The search varies the pressure until the mean nearest-neighbour distance of MgReBiSb (I4/mmm) matches 2.895 Å within 0.001 Å, using PET-OMAD-S in UPET. Only the settings 0, 1, 2 and 3 GPa are available for this search.

A first run at 0 GPa returns 2.907 Å.

The current value is too high. It is known that pressure usually brings the atoms closer together. This points the search to 2 GPa, and the run there gives 2.895 Å. The value falls within the tolerance of the target, which ends the search.